Using PET-OMat-S in UPET, the density is calculated candidate by candidate until one of the 8 crystals that contain manganese comes within 0.20 g/cm³ of 11.54 g/cm³. The following table lists the known mean atomic mass of each candidate.

\begin{tabular}{lrr}
\hline
candidate & structure & mean atomic mass (u) \\
\hline
MnCoNi3Pd3 & P4mm & 76.2 \\
MnBe3AgAu3 & R3 & 97.6 \\
MnCoNi & I4mm & 57.5 \\
Mn3ZnN & Pm-3m & 48.8 \\
HfMnSi & Pnma & 87.2 \\
MnTe & zinc blende & 91.3 \\
MnNi2O4 & spinel & 33.8 \\
MnRh2Sn & Heusler & 94.9 \\
\hline
\end{tabular}

Earlier results for crystals that contain manganese show that those with a higher mean atomic mass mostly have a higher density. This guides the choice of candidates. First in line is HfMnSi, with a density of 9.56 g/cm³. Too low. The search turns to MnBe3AgAu3, whose mean atomic mass of 97.6 u is higher, and finds 11.55 g/cm³. This crystal is the one that was looked for, found after two runs.